# Dependence of the density of La2ZnAu (P4/mmm) on the biaxial strain in the (001) plane

I looked for the biaxial strain in the (001) plane at which the density of La2ZnAu (P4/mmm) reaches 8.308 g/cm³, within 0.010 g/cm³, by calculating it with PET-OMat-S in UPET 0.3.1. Only 0, +0.8, +1.6 and +2.4 % can be used as settings.

A first run at +2.4 % results in 8.223 g/cm³. At this point the result was too low. It is known that stretching a crystal usually lowers its density, so the next run used +0.8 % and gave 8.327 g/cm³. Because the results at +0.8 % and +2.4 % lie on either side of the target, I tried +1.6 % next. This gives 8.278 g/cm³. I could not find a setting within the tolerance. The target of 8.308 g/cm³ falls between the results for the adjacent settings +0.8 % and +1.6 %. The nearest result is that of +0.8 %, 8.327 g/cm³. Linear interpolation between the two gives an estimate of about +1.11 % for the target.